Using LDA in Quantum ESPRESSO 7.5, I calculate the band gap of one candidate at a time until one of 15 crystals that contain oxygen reaches 1.74 eV, within 0.30 eV. All structures come from an earlier relaxation with PBEsol.

For every candidate I already know the mean atomic mass, as the following table shows.

| candidate | mean atomic mass (u) |
|---|---|
| CaMgTi2O6 (Imm2) | 26 |
| BeO (rock salt) | 13 |
| RbOs2O6 (Fd-3m) | 62 |
| TaO2 (rutile) | 71 |
| Na2SiO3 (Cmc2_1) | 20 |
| PbTiO3 (Amm2) | 61 |
| Li8PtO6 (R-3) | 23 |
| CsW3O9 (P6/mmm) | 64 |
| ScInSi2O7 (C2) | 30 |
| ScBO3 (R-3c) | 21 |
| La2YAlO6 (R-3) | 49 |
| BeO (wurtzite) | 13 |
| SiO2 (C2) | 20 |
| LiInMoO4 (Cm) | 40 |
| TaNbO5 (Pm) | 51 |

I choose the next candidate using a trend from earlier results: in crystals that contain oxygen, a higher mean atomic mass mostly comes with a smaller band gap.

I begin the search with ScBO3 and obtain a band gap of 4.18 eV. Since the value is too high, I choose a crystal with a higher mean atomic mass, namely LiInMoO4 at 40 u. Its result is 2.40 eV. From the last two results, a straight line suggests a mean atomic mass near 47 u. I take La2YAlO6, the nearest of those left at 49 u, and obtain 4.36 eV. Contrary to the rule of thumb, La2YAlO6 takes the value further from the target. Evidently the mean atomic mass does not decide everything, and I continue. To bring the value down, I go to a crystal with a higher mean atomic mass: CsW3O9 (64 u). It gives 0.00 eV. If I draw a straight line through the last two results, the target falls at a mean atomic mass of about 58 u. The closest remaining candidate is PbTiO3, at 61 u, and it yields 1.85 eV. The search ends with PbTiO3, whose value of 1.85 eV meets the target of 1.74 eV.